Here is the question. At which biaxial strain in the (110) plane does the density of Si (diamond) reach 2.24 g/cm³, within 0.01 g/cm³? We answer it with PET-OMat-S calculations in UPET 0.3.1. The catch is that runs exist for -1, 0, +1 and +2 % and for nothing in between.

Start with +2 %. The value comes out at 2.21 g/cm³. Right now we are too low. From physics, stretching a crystal usually lowers its density. So the next run should use 0 %. That run gives 2.28 g/cm³. Use the last two points for a linear estimate. That gives about +1.1 %. The available setting nearest to it is +1 %, with 2.25 g/cm³. That is close enough to the target. The search took three runs.